The question addressed is at which strain along [11-20] under uniaxial stress the volume per atom of SiGe2Sn (P3m1) reaches 25.401 Å³, within 0.020 Å³. This is answered by GFN1-xTB calculations in tblite 0.8.0. For this question, results can be obtained at -2.4, -1.2, 0, +1.2 and +2.4 % only.

A first run was made at 0 %, giving 25.518 Å³.

It is known that stretching a crystal usually gives it more volume. As the current value is too high, −2.4 % is chosen for the next run, and a value of 25.279 Å³ is obtained.

According to a straight line through the last two points, the target lies at about −1.2 %. A run at the nearest setting, −1.2 %, yielded 25.397 Å³.

This agrees with the target of 25.401 Å³ within the tolerance. The search is therefore completed, after three runs.